### Reaching a wanted mean nearest-neighbour distance in HfSi2Ge4SnO16 (C2/m) by adjusting the shear strain between [001] and [010]

Our aim is to find the shear strain between [001] and [010] at which HfSi2Ge4SnO16 (C2/m) has a mean nearest-neighbour distance of 1.8526 Å, within 0.0004 Å. To this end we carry out a series of PET-OMAD-S+D3(BJ) calculations in UPET 0.3.1. The calculations, however, can be carried out only at 0, +1.5, +3 and +4.5 %, so any answer has to come from among these settings.

The search opens with a run at 0 %, which gives 1.8582 Å. The first run was made at one end of the range of settings, and its value came out too high. Only settings on one side of it are left to try, so we turn next to +3 %, which gives 1.8528 Å. That falls within the tolerance, so no further runs are needed, and the search is complete after two runs.